Using WC in Quantum ESPRESSO, we calculate the minimum direct gap of 8 crystals with the antifluorite structure, one at a time, until we find one at 3.11 eV within 0.08 eV. Earlier calculations provide the volume per atom of every candidate, as listed here.

```
candidate	volume per atom (Å³)
Rb2O	25.008
Li2Te	22.501
Li2Se	17.534
Li2S	15.230
Rb2S	37.893
Rb2Se	41.906
Rb2Te	50.167
Li2O	8.059
```

We can use what earlier results tell us about crystals with the antifluorite structure. In these, the ones with a larger volume per atom mostly have a smaller minimum direct gap, and this steers the search. Our first calculation is for Rb2S, with a result of 2.49 eV. We are too low, which points to a crystal with a smaller volume per atom. With 25.008 Å³, Rb2O fits, and it gives 2.24 eV. The result for Rb2O moved away from the target, against the rule of thumb, so volume per atom is not all that matters. The search goes on. We are too low, which points to a crystal with a smaller volume per atom. With 15.230 Å³, Li2S fits, and it gives 4.13 eV. Drawing a straight line through the last two results, we expect the target near a volume per atom of 20.507 Å³. The closest remaining candidate is Li2Te, at 22.501 Å³, which gives 3.07 eV. That makes this crystal the one we wanted, and the search is done.